At which biaxial strain in the (100) plane does SiGe5N8 (Pm) attain a mean nearest-neighbour distance of 1.8133 Å, to within 0.0010 Å? This was determined from PET-OMAD-S calculations performed with UPET. Calculations are available only at the following settings: -2, -1, 0, +1 and +2 %.

We began at -2 %, which yields 1.7921 Å. It is known that stretching a crystal usually moves its atoms apart. As the value so far was too low, the search moved to -1 %, where the result was 1.7993 Å. From a linear estimate based on the last two runs, the target should be reached near +0.9 %. The run at +1 %, the nearest available setting, gives 1.8133 Å. This lies within the tolerance of the target value, and the search therefore stops here.